Dependence of the volume per atom of Bi2TeSe (P3m1) on biaxial strain in the (0001) plane

Question: at which biaxial strain in the (0001) plane does the volume per atom of Bi2TeSe (P3m1) reach 31.340 Å³, within 0.050 Å³? The answer is obtained from PET-OMat-S+D3(BJ) calculations in UPET 0.3.1. Calculations are available only at -1, 0, +1 and +2 %.

The first run, at 0 %, gives 31.493 Å³. It is known that stretching a crystal usually gives it more volume. As the value so far is too high, the search continued with -1 %. The result was 31.253 Å³. No available setting reaches 31.340 Å³ within the tolerance. The two results that enclose it come from the neighbouring settings -1 % and 0 %. -1 % is the closer one, with 31.253 Å³. Linear interpolation places the target at about -0.6 %.